For Cs3Rb2KBr3Cl3 (Cmm2), the biaxial strain in the (010) plane is sought at which the band gap equals 4.022 eV to within 0.010 eV. The runs are done with PBE in Quantum ESPRESSO 7.5. The available settings are limited to 0, +1.2, +2.4 and +3.6 %.

Starting at 0 % gives a value of 4.238 eV.

With the extreme setting, the first result was too high. The search therefore continued on the one remaining side with +1.2 %, which gave 4.167 eV.

A straight line through the last two runs reaches the target at about +3.7 %. The nearest available setting, +3.6 %, gives 4.028 eV.

The value is close enough to the target, so no further run is needed. The search took three runs.

Below, each run appears in the order in which it was made.

| strain (%) | band gap (eV) |
|---|---|
| 0 | 4.238 |
| 1.2 | 4.167 |
| 3.6 | 4.028 |